**Locating the biaxial strain in the (0001) plane at which WMo3S8 (P-6m2) reaches a target strain normal to the plane**

We search for the biaxial strain in the (0001) plane at which the strain normal to the plane of WMo3S8 (P-6m2) reaches 0.3 % within 0.1 %, using PBE+D3(BJ) calculations in VASP. The available settings are limited to -2, -1, +1 and +2 %.

The search begins at +2 %, which gives −0.7 %. The current value is too low. Since a crystal that is stretched in a plane usually gets thinner across it, the next run uses −1 % and gives 0.3 %. We reach the target at −1 % with 0.3 %, using two runs altogether.